# Pt2Si3 (P6_3/mmc): mean nearest-neighbour distance against biaxial strain in the (0001) plane

At which biaxial strain in the (0001) plane does the mean nearest-neighbour distance of Pt2Si3 (P6_3/mmc) reach 2.4796 Å, within 0.0020 Å? Calculations with MACE-MPA-0 in MACE answer this. We can run at -1.6, -0.8, 0, +0.8 and +1.6 %. No other settings are possible.

At 0 %, the first run yields 2.4606 Å.

So far the result is too low. Since stretching a crystal usually moves its atoms apart, the next run uses +0.8 %. The result is 2.4706 Å.

The last two runs, joined by a straight line, hit the target near +1.52 %. The closest available setting is +1.6 %, which gives 2.4807 Å.

This result meets the target. The search stops after three runs.